This brief seeks the pressure that brings the volume per atom of HfPtTe2Se2 (P2/m) to 23.28 Å³ within 0.20 Å³, using r2SCAN in VASP. The choice of setting is confined to 0, 1.5, 3 and 6 GPa.

First run: 24.44 Å³ at 3 GPa. The value so far is too high. Since pressure lowers the volume per atom, the next setting is 6 GPa, which gives 23.15 Å³. The result is close enough to the target, and no further runs are needed.